For Sr2TiSnO6 (P4/mmm), which pressure gives a band gap of 3.39 eV, to within 0.01 eV? Calculations with r2SCAN, run in VASP, will tell us. Calculations are possible at 0, 2, 4 and 8 GPa, but not at any setting in between.

The first run, at 0 GPa, gives 3.30 eV. At the extreme setting the value is too low. With no setting further out to try, the search has to continue on the opposite side, and 2 GPa is the next candidate. Its result is 3.34 eV. A straight line through the last two runs reaches the target at about 4.5 GPa. The nearest available setting is 4 GPa, which gives 3.39 eV. The target of 3.39 eV is met within the tolerance, and the search ends here.